Looking among 12 sheets that contain molybdenum for a minimum direct gap of 1.160 eV within 0.090 eV. Minimum direct gap is calculated for one candidate at a time, with rVV10 in the unnamed code. Earlier calculations give the mean nearest-neighbour distance of each candidate:

| candidate | form | mean nearest-neighbour distance (Å) |
|---|---|---|
| ZnMoO4 | 2 layers | 1.8529 |
| MoS2 | single layer | 2.4346 |
| W2MoS6 | single layer | 2.4354 |
| PtMoSeS3 | 2 layers | 2.4258 |
| WMoTe3S | single layer | 2.5976 |
| W2Mo3Se7S3 | single layer | 2.5040 |
| MoO3 | 3 layers | 1.7771 |
| MoTe4Br | single layer | 2.8184 |
| V2MoO8 | single layer | 1.7299 |
| WMoO6 | single layer | 1.7906 |
| MoTeSe | 3 layers | 2.6327 |
| Mo2Te3S | 3 layers | 2.6007 |

Among sheets that contain molybdenum, a larger mean nearest-neighbour distance has mostly gone with a smaller minimum direct gap in earlier results. The choice follows this. Beginning with W2MoS6, the result is 1.692 eV. To bring the result down, MoTeSe was tried, having a larger mean nearest-neighbour distance of 2.6327 Å. It gives 1.039 eV. By a straight line through the last two points, the target lies near 2.5961 Å in mean nearest-neighbour distance. WMoTe3S (2.5976 Å) is nearest and gives 1.137 eV. 1.137 eV for WMoTe3S meets the target of 1.160 eV, after three runs.